The question is which of 10 sheets that contain indium has an ionisation energy of 4.899 eV, within 0.020 eV. It is answered by calculating the ionisation energy of the candidates one by one, with PBE+D3(BJ) in the unnamed plane-wave code. The mean nearest-neighbour distance of each candidate is known from earlier calculations and is listed in the following table.

| candidate | form | mean nearest-neighbour distance (Å) |
|---|---|---|
| In2Se3 | single layer | 2.6134 |
| InTe | 3 layers | 2.8238 |
| InSe | parallel, Se over In | 2.6610 |
| InS | 5 layers | 2.5589 |
| GaInTeSe | 2 layers | 2.6379 |
| Ga3InSe4 | 2 layers | 2.4904 |
| GaIn2Se3 | single layer | 2.5297 |
| In2SeS | 4 layers | 2.5976 |
| GaInSe2 | 3 layers | 2.5708 |
| GaIn3Se3S | 2 layers | 2.5421 |

Among sheets that contain indium, a larger mean nearest-neighbour distance has mostly been found together with a lower ionisation energy in earlier results. The search is guided by this rule. First, Ga3InSe4 is calculated, and a value of 5.567 eV is found. This result is too high, so a crystal with a larger mean nearest-neighbour distance is chosen next: GaInTeSe, whose mean nearest-neighbour distance is 2.6379 Å. It gives 5.160 eV. The value is too high. The next candidate is therefore InSe, whose mean nearest-neighbour distance of 2.6610 Å is larger, and 5.633 eV is found for it. The rule of thumb does not hold for InSe: its result has moved away from the target. Other factors besides mean nearest-neighbour distance must play a part, and the search is continued. A larger mean nearest-neighbour distance should bring the value down, so InTe is chosen, with 2.8238 Å. Its result is 4.887 eV. This crystal is therefore the one that was looked for, and the search is complete.